The aim is to find a crystal among 10 crystals of space group P31m whose elastic constant C44 is 90 GPa, accurate to 2 GPa. Candidates are run one at a time with PET-OMat-S in UPET.

The volume per atom of each candidate is already known from earlier calculations and is listed below.

```
candidate,volume per atom (Å³)
Al2GaIn3N6,13.5
Si5PbC6,11.6
In6AsN5,17.8
Al2Ga3InN6,12.0
AlGa2In3P6,23.6
Al6AsN5,12.2
Ga6AsN5,13.3
Nb5Mn5Si6,14.5
Sc3Al3In5BN12,13.2
Al3GaB2Sb6,26.0
```

Earlier results for crystals of space group P31m show that those with a larger volume per atom mostly have a lower elastic constant C44, which guides the choice. A first calculation, for Nb5Mn5Si6, yields an elastic constant C44 of 76 GPa. Too low, then, so we look for a smaller volume per atom and pick Al6AsN5 (12.2 Å³). The result is 88 GPa. This crystal is the one sought, which ends the search after two runs.